Among 11 crystals of space group P3m1, one with a Young's modulus of 130.56 GPa ± 4.00 GPa is sought. Each candidate is calculated in turn, using PET-MAD-S 1.6 in UPET 0.3.1.

Volume per atom from earlier calculations, by candidate:

```
candidate      volume per atom (Å³)
Ti2GeSnC2                    16.731
InAuS2                       24.493
Al2BSbP2                     19.852
Ga2PN                        15.585
Zn3HgTe2S2                   25.596
ScGaAsN                      18.168
Al3In3PN5                    14.349
Ge8Sn4Te8SeS3                27.647
ZnCdHgS3                     23.598
CuAuPdSn2                    18.923
AlGaIn4As6                   26.553
```

Among crystals of space group P3m1, a larger volume per atom mostly goes with a lower Young's modulus, according to earlier results. The search uses this.

The first candidate is Ge8Sn4Te8SeS3, with a Young's modulus of 48.96 GPa. The value is too low. Al2BSbP2, with a smaller volume per atom of 19.852 Å³, comes next and gives 130.29 GPa. This is the crystal that was sought. The search ends.